Finding the pressure at which HfRuPb2O6 (P4/mmm) has a given lattice parameter c

Find the pressure for which the lattice parameter c of HfRuPb2O6 (P4/mmm) equals 8.055 Å, within 0.006 Å. The calculations use MACE-MPA-0 and run in MACE. Calculations are available only at 0, 3, 6 and 9 GPa.

At 6 GPa, the first calculation gives 8.097 Å. We have a value that is too high. It is known that pressure usually shortens the lattice parameters. This points to 9 GPa as the next setting. That run gives 8.058 Å. This meets the target of 8.055 Å within the tolerance. The search took two runs.